## Mean nearest-neighbour distance of MgMoPb2O6 (I4/m) as a function of biaxial strain in the (001) plane

At what biaxial strain in the (001) plane does the mean nearest-neighbour distance of MgMoPb2O6 (I4/m) reach 2.0922 Å, within 0.0010 Å? Calculations with PET-OMat-S in UPET answer this. The choice of settings is fixed. Calculations can be done at -3, -2, -1 and 0 %, and at no other values.

We start at -3 %. The result is 2.0793 Å. Our value is too low. Because stretching a crystal usually moves its atoms apart, the search moves toward -1 %. That run gives 2.0896 Å.

That step went the right way, but not far enough. So 0 %, further on, comes next. It gives 2.0952 Å. No setting meets the tolerance. The target of 2.0922 Å lies between the results for -1 % and 0 %, which are neighbours. Neither is close enough. The closest is -1 %, with 2.0896 Å. A straight line between the two results reaches the target at about -0.5 %.